## Control of the lattice parameter c of SiS2 (CdI2 type) by way of the share of S replaced by Se

For SiS2 (CdI2 type), the lattice parameter c is to be brought to 5.982 Å, within 0.001 Å, by varying the share of S replaced by Se. Calculations with HSE06+D3 in VASP 6.6.1 supply the values. Calculations are available only at 0, 2.08, 3.12 and 5.56 %.

At 0 %, the starting point, the result is 5.967 Å. A value too low at the extreme setting leaves settings on one side only. Of these, 3.12 % comes next. Its result is 5.985 Å. The target is bracketed by the runs at 0 % and 3.12 %. The run at 2.08 %, which lies between them, gives 5.982 Å. This is within the tolerance, and the search ends.